### Selection among crystals of two elements by band gap

Problem: from 15 crystals of two elements, find a crystal with a band gap of 5.07 eV (tolerance 0.30 eV). The band gap is computed with mBJ in VASP 6.6.1 for one candidate at a time. All calculations used structures previously relaxed with LDA.

For all candidates the mean atomic mass is known in advance:

| candidate | mean atomic mass (u) |
|---|---|
| SiGe9 (Cm) | 68.2 |
| GeO2 (P3_121) | 34.9 |
| Si7Ge (R3m) | 33.7 |
| SnO2 (P4_2/nmc) | 50.2 |
| Sn3N4 (P31c) | 58.9 |
| HfO2 (P4_2/nmc) | 70.2 |
| AlP (wurtzite) | 29.0 |
| SiO2 (rutile) | 20.0 |
| WSn2 (P6_222) | 140.4 |
| Al2O3 (C2/m) | 20.4 |
| InAs (Pa-3) | 94.9 |
| AlAs (wurtzite) | 51.0 |
| ZrO2 (P2_1/c) | 41.1 |
| MoSn2 (P6_222) | 111.1 |
| InSb (wurtzite) | 118.3 |

For crystals of two elements, earlier results suggest that a higher mean atomic mass usually comes with a smaller band gap, so the choice follows that trend.

The search begins with Sn3N4, and the result is 1.66 eV. Since the value falls short of the target, we turn to a crystal with a lower mean atomic mass, SiO2 (20.0 u). Its result is 7.11 eV. Linear estimate from the last two results: the target should lie at a mean atomic mass near 34.6 u. The closest remaining candidate is GeO2, with 34.9 u. Its result is 5.84 eV. Joining the last two results by a straight line gives a mean atomic mass of about 43.9 u for the target. Among those left, ZrO2 (P2_1/c) is closest, at 41.1 u, and it gives 4.76 eV. The search ends here without a result. According to the results so far and the rule that guided the search, the mean atomic mass of the wanted crystal should lie in the interval from 34.9 u to 41.1 u. No untried candidate has a mean atomic mass in that interval. The closest value, 4.76 eV, belongs to ZrO2 (P2_1/c).